Finding the biaxial strain in the (010) plane that gives SiCO4 (P2_1) a set minimum direct gap

At which biaxial strain in the (010) plane does SiCO4 (P2_1) reach a minimum direct gap of 6.433 eV, within 0.010 eV? PBE calculations in Quantum ESPRESSO answer this. Runs can be made at 0, +0.8, +1.6 and +2.4 % only.

A first run at 0 % yields 6.470 eV. Since the first run, at an end setting, already gave a value that is too high, only one side is left. Next: +0.8 %, giving 6.404 eV. The search ends without a match. The results for 0 % and +0.8 % enclose 6.433 eV, yet both miss the tolerance, +0.8 % being closer with 6.404 eV. A straight line gives about +0.45 %.